**Which of the crystals that contain zirconium has the wanted formation energy**

Among 16 crystals that contain zirconium, we want one with a formation energy of -0.889 eV/atom, give or take 0.100 eV/atom. The calculations use PBEsol in Quantum ESPRESSO and treat one candidate per run. Earlier calculations give the mean nearest-neighbour distance of each candidate, listed in the table below.

| candidate | structure | mean nearest-neighbour distance (Å) |
|---|---|---|
| ZrTiN2 | P4/mmm | 2.20 |
| SrZrHfPbO6 | R3m | 2.13 |
| ZrFe2 | cubic Laves | 2.59 |
| BaZr2SnO6 | Pmm2 | 2.15 |
| Ca2ZrHfO6 | P4/mmm | 2.21 |
| Zr2Hf4CS5 | Cm | 2.43 |
| BaSrZrTiO6 | P4mm | 2.14 |
| ZrHfCN | P3m1 | 2.26 |
| Zr4CN3 | Cmmm | 2.28 |
| ZrHfNb2O8 | Pmm2 | 2.05 |
| ZrGe2SnO8 | Cmmm | 1.93 |
| Zr2Hf3SnO2 | C2 | 2.22 |
| ZrGeN2 | R-3m | 2.28 |
| Ba2Sr2ZrHf3O12 | P4mm | 2.23 |
| ZrTiSiGe | Pm | 2.57 |
| ZrHfGa | Ima2 | 2.78 |

For crystals that contain zirconium, earlier results suggest that the formation energy is mostly higher when the mean nearest-neighbour distance is larger. The choice of candidates follows this trend.

1. We start with BaZr2SnO6, which gives -2.928 eV/atom.
2. Since the value is too low, we pick ZrTiSiGe, whose mean nearest-neighbour distance is larger at 2.57 Å. The calculation gives -0.829 eV/atom.

Its result is within the tolerance, so the search stops here with this crystal as the answer.